**Finding the biaxial strain in the (110) plane that gives CdSe (zinc blende) the wanted mean nearest-neighbour distance**

Here the target is a mean nearest-neighbour distance of 2.6445 Å for CdSe (zinc blende), within 0.0010 Å, and the quantity we vary is the biaxial strain in the (110) plane. Calculations are done with PBEsol in VASP. Keep in mind that calculations are available only at 0, +0.8, +1.6 and +2.4 %, so the answer has to be one of these settings.

Starting at 0 %, we find 2.6371 Å.

So far the result is too low. Recall that stretching a crystal usually moves its atoms apart. Following that, we try +1.6 % next and obtain 2.6472 Å.

A linear estimate from the last two points puts the target near +1.17 %. We take the closest setting, +0.8 %, and obtain 2.6420 Å.

The search ends without a match. The neighbouring settings +0.8 % and +1.6 % give results on either side of 2.6445 Å, and both fall outside the tolerance. Of the two, +0.8 % comes closest, at 2.6420 Å. Interpolating linearly between them puts the target at about +1.18 %.